# Screening crystals that contain tin for a wanted mean nearest-neighbour distance

Out of 10 crystals that contain tin, we want the one with a mean nearest-neighbour distance of 2.62 Å within 0.02 Å. The mean nearest-neighbour distance comes from PET-MAD-S 1.6 calculations in UPET 0.3.1, done candidate by candidate.

For every candidate we already know the mean atomic mass. It is listed below.

```
candidate  structure  mean atomic mass (u)
Si21Ge2Sn       Cmm2                 35.57
SnPb            F222                162.95
HfSnPb2O6     P4/mmm                 80.76
GeSn       NiAs type                 95.67
SiGe3Sn2        Imm2                 80.57
KSnPBr2        P-6m2                 69.72
Ge3Sn          P-3m1                 84.15
Si5Sn           Amm2                 43.19
Au9HgSn2          C2                184.23
BaPtSn         P-6m2                150.37
```

A useful guide for crystals that contain tin: in earlier results, a higher mean atomic mass mostly came with a larger mean nearest-neighbour distance. We choose candidates with this in mind.

For Si21Ge2Sn, the first candidate, the mean nearest-neighbour distance is 2.36 Å.

Since we fell short, we look for a higher mean atomic mass. SiGe3Sn2, at 80.57 u, gives 2.49 Å.

That is too low, so next we take a crystal with a higher mean atomic mass: GeSn, whose mean atomic mass is 95.67 u. It gives 2.91 Å.

From the two latest results, a straight line gives a mean atomic mass of roughly 85.24 u. Among those left, Ge3Sn is nearest with 84.15 u, and its result is 2.52 Å.

End of search, four runs in total. To reach 2.62 Å, the crystal would need a mean atomic mass between 84.15 u and 95.67 u, as both the results and the search rule indicate. None of the remaining untried candidates lies there. The closest value we obtained was 2.52 Å, for Ge3Sn.